Out of 11 sheets that contain iodine, which one has an energy above the bulk of 0.28 J/m², to within 0.01 J/m²? I calculated the candidates one by one with PET-MAD-S 1.6+D3(BJ) in UPET 0.3.1.

The table below lists the mean nearest-neighbour distance of each candidate, as known from earlier calculations.

```
candidate          form  mean nearest-neighbour distance (Å)
Ga2Te2ICl      4 layers                                 2.45
TiIN       single layer                                 2.27
CdI2           4 layers                                 2.99
Be2PI          3 layers                                 2.19
BiSbS2I2   single layer                                 2.73
ZnAl2P2I2      2 layers                                 2.39
BiIO           3 layers                                 2.68
BiSbI6     single layer                                 3.04
PbI2           2 layers                                 3.24
CuI            3 layers                                 2.58
MgZnI4         2 layers                                 2.86
```

To choose the next candidate, it helps that for sheets that contain iodine a larger mean nearest-neighbour distance has mostly gone with a lower energy above the bulk in earlier results. I started with Be2PI, whose energy above the bulk comes out as 0.31 J/m². The value is above the target. A crystal with a larger mean nearest-neighbour distance is needed, so I took TiIN (mean nearest-neighbour distance of 2.27 Å), and it gives 0.36 J/m². TiIN does not follow the rule of thumb: its result is further from the target. So other factors besides the mean nearest-neighbour distance play a role. Since the result is too high, I moved to a crystal with a larger mean nearest-neighbour distance, namely CuI (2.58 Å), which gives 0.32 J/m². From a straight line through the two most recent results, the target should sit at a mean nearest-neighbour distance of about 2.89 Å. The best match left is MgZnI4 at 2.86 Å, giving 0.23 J/m². The linear estimate from the last two results is a mean nearest-neighbour distance of roughly 2.70 Å. BiIO, with 2.68 Å, is the closest of those left, and its result is 0.28 J/m². This crystal matches the target within tolerance, which ends the search.